Calculations with r2SCAN in VASP are run on 12 crystals of space group P-6m2 that contain niobium, one after the other, until one has a formation energy of 0.2793 eV/atom within 0.0500 eV/atom. Earlier calculations give the volume per atom for each candidate. These values are listed below.

| candidate | volume per atom (Å³) |
|---|---|
| NbNi6Mo | 11.807 |
| NbIr6Mo | 14.661 |
| TiNbCN | 12.234 |
| NbRuMoC | 13.335 |
| TaNbVN3 | 10.138 |
| Ta2NbCN2 | 11.117 |
| TaNb4C5 | 11.588 |
| TaNb5N6 | 10.854 |
| NbW2CN2 | 10.502 |
| HfNb3 | 19.300 |
| Nb4VC2N3 | 10.876 |
| HfNbCN | 13.452 |

In earlier results for crystals of space group P-6m2 that contain niobium, volume per atom and formation energy mostly rise together. We pick candidates with this in mind.

The search begins with TiNbCN. The calculated formation energy is -1.1050 eV/atom. This is too low. A crystal with a larger volume per atom is next: HfNb3, with 19.300 Å³. It gives 0.3000 eV/atom. This is the crystal sought. The search ends after two runs.